Finding a crystal with a target formation energy among crystals that contain gallium

This search goes through 13 crystals that contain gallium to find one whose formation energy is −1.5807 eV/atom, within 0.0400 eV/atom. Candidates are run one at a time with PBE in VASP.

The following table gives the mean nearest-neighbour distance for each candidate, as obtained in earlier calculations.

| candidate | mean nearest-neighbour distance (Å) |
|---|---|
| Al2GaN3 (P-3m1) | 2.06 |
| AlGaIn4As6 (C222) | 2.59 |
| Sc3Ga2N5 (R-3m) | 2.20 |
| Ga6Sb3As2P (P31m) | 2.50 |
| GaBP2 (I2_12_12_1) | 2.10 |
| Ga2In3As5 (Cm) | 2.55 |
| AlGaAg2O4 (P-6m2) | 2.02 |
| GaIn3As4 (R3m) | 2.61 |
| GaSb (rock salt) | 2.90 |
| AlGa3InAs5 (R3m) | 2.50 |
| YAl3Ga2N6 (Pmm2) | 2.05 |
| Al2Ga2InAs4P (Cm) | 2.47 |
| AlGaAsP (I2_12_12_1) | 2.42 |

To choose the next candidate, the workflow relies on earlier results for crystals that contain gallium: in these, a larger mean nearest-neighbour distance mostly comes with a higher formation energy.

The search begins with GaBP2, whose formation energy is −0.2526 eV/atom. Since the value is too high, we pick YAl3Ga2N6, whose mean nearest-neighbour distance is smaller at 2.05 Å. The calculation gives −0.7356 eV/atom. Too high, so we choose a smaller mean nearest-neighbour distance. The next candidate is AlGaAg2O4 (2.02 Å), which gives −1.5997 eV/atom. This is the crystal the search was looking for.